Data on AlIn2Sb2As (P3m1): biaxial strain in the (0001) plane and the resulting in-plane stress

The question is which biaxial strain in the (0001) plane gives AlIn2Sb2As (P3m1) an in-plane stress of 0.74 GPa, within 0.10 GPa. It is answered by calculations with MACE-MPA-0, carried out in MACE. Calculations are available only at the following settings: -1.6, -0.8, +0.8 and +1.6 %.

Starting at -1.6 %, the result is -1.44 GPa.

It is known that more stretching needs more tensile stress. With the current value too low, the next run therefore uses +0.8 % and returns 0.70 GPa.

As this falls within the tolerance, the search is complete.